### Finding a crystal with the wanted transverse speed of sound among crystals with the zinc-blende structure

The target was a transverse speed of sound of 2.092 km/s, within 0.090 km/s, and the candidates were 8 crystals with the zinc-blende structure. I calculated them one at a time with WC in GPAW.

The volume per atom of each candidate was already known from earlier calculations:

| candidate | volume per atom (Å³) |
|---|---|
| MgTe | 33.4 |
| TiC | 12.9 |
| TaC | 13.8 |
| BP | 11.6 |
| AlP | 20.5 |
| InAs | 28.1 |
| MgS | 22.6 |
| MgSe | 26.2 |

In earlier results for crystals with the zinc-blende structure, the transverse speed of sound was mostly lower when the volume per atom was larger, which I used to pick the next candidate.

The first candidate was TiC, and its transverse speed of sound came out as 2.991 km/s.

The result was above the target, so the next candidate needed a larger volume per atom. I chose AlP (20.5 Å³), which gave 4.413 km/s.

The step to AlP led away from the target, against expectation, so the volume per atom did not tell the whole story. The search continued. Since the value was too high, I went for MgTe, with a larger volume per atom of 33.4 Å³. It came out at 1.740 km/s.

Too low, so I moved to a smaller volume per atom and tried InAs, whose volume per atom is 28.1 Å³. The result was 2.164 km/s.

That matched the target of 2.092 km/s within the tolerance, which made this crystal the answer.